Tuning the strain normal to the plane of WTeSe (P-6m2) by adjusting the biaxial strain in the (0001) plane

Which biaxial strain in the (0001) plane gives WTeSe (P-6m2) a strain normal to the plane of -0.576 %, within 0.060 %? To find out, we ran PBE+D3(BJ) calculations in the unnamed plane-wave code at several settings. The available settings for this search are -1.5, -0.75, +0.75 and +1.5 %, so the answer has to be taken from these alone.

We begin at -0.75 %, which yields 0.320 %. With the value too high, the choice of the next setting follows from the fact that a crystal that is stretched in a plane usually gets thinner across it. Accordingly, +0.75 % is tried next, and it yields -0.298 %. Drawing a straight line through the two most recent points gives roughly +1.42 % for the target. The closest setting we can use is +1.5 %, and it yields -0.599 %. This is within the tolerance of the target, so the search ends here.